### Matching a prescribed minimum direct gap within crystals of two elements

Among 12 crystals of two elements, one with a minimum direct gap of 4.5 eV within 0.2 eV is sought. Candidates are calculated one after another using PBEsol+D3(BJ) in GPAW.

For each candidate, the mean atomic mass is available in advance:

```
candidate          mean atomic mass (u)
CdSe (wurtzite)                      96
GaSe (P6_3mc)                        74
SnC (zinc blende)                    65
B6Bi (R-3m)                          39
GeC (zinc blende)                    42
La2O3 (P-3m1)                        65
BN (wurtzite)                        12
BeCl2 (CdI2 type)                    27
Lu2O3 (R3m)                          80
SiC (zinc blende)                    20
ZnO (zinc blende)                    41
SnO2 (Fd-3m)                         50
```

Earlier results for crystals of two elements show that those with a higher mean atomic mass mostly have a smaller minimum direct gap. This trend guides the choice of candidates.

The search begins with La2O3, whose minimum direct gap comes out as 3.9 eV. Since the result is too low, SnO2 is chosen next for its lower mean atomic mass (50 u). Its calculation yields 1.7 eV. For SnO2, the value departs from the target rather than approaching it. The mean atomic mass thus accounts for only part of the variation, and further candidates are needed. A result below the target calls for a crystal with a lower mean atomic mass. The next candidate, SiC (20 u), gives 4.5 eV. The result matches the target of 4.5 eV within the tolerance, so this is the crystal that was looked for.